Here we search for one setting. What biaxial strain in the (100) plane brings the density of Si2SnO6 (C2/c) to 3.915 g/cm³? We accept any result within 0.005 g/cm³. The runs use SevenNet with SevenNet-0. The available settings are -1, -0.5, 0, +0.5 and +1 %. No values in between can be computed here.

Run one, at 0 %, gives 3.965 g/cm³.
So far the value is too high. Since stretching a crystal usually lowers its density, the search moves to +1 %. That run gives 3.912 g/cm³.
The result lies within the tolerance. The search is over after two runs.
We can go one step further on paper. Interpolating between runs, 3.915 g/cm³ exactly would come at about +0.943 %.